**Crystals of space group R-3m screened by minimum direct gap**

Among 10 crystals of space group R-3m, a crystal with a minimum direct gap of 0.314 eV, within 0.060 eV, was sought. Candidates were calculated one after another with PBE in VASP. Values of the formation energy, taken from earlier calculations, were available for all candidates and are listed below.

```json
[
  {"candidate": "Mn2PBr", "formation energy (eV/atom)": -0.349},
  {"candidate": "Sr2NCl", "formation energy (eV/atom)": -1.439},
  {"candidate": "Pb4SeS3", "formation energy (eV/atom)": -0.549},
  {"candidate": "CuBiCl4", "formation energy (eV/atom)": -0.597},
  {"candidate": "SrMgI4", "formation energy (eV/atom)": -1.280},
  {"candidate": "Hf5SiN8", "formation energy (eV/atom)": -1.386},
  {"candidate": "Mn2PI", "formation energy (eV/atom)": -0.231},
  {"candidate": "K4BeP2", "formation energy (eV/atom)": -0.390},
  {"candidate": "Mn2PCl", "formation energy (eV/atom)": -0.405},
  {"candidate": "GeSnTe2", "formation energy (eV/atom)": -0.175}
]
```

Earlier results for crystals of space group R-3m had shown that those with a higher formation energy mostly had a smaller minimum direct gap. This guided the choice of candidates.

K4BeP2 was calculated first and gave 1.171 eV. Since the value was above the target, the search moved to a higher formation energy with GeSnTe2, at -0.175 eV/atom, which gave 0.292 eV. With this result, the crystal that had been sought was found after two runs.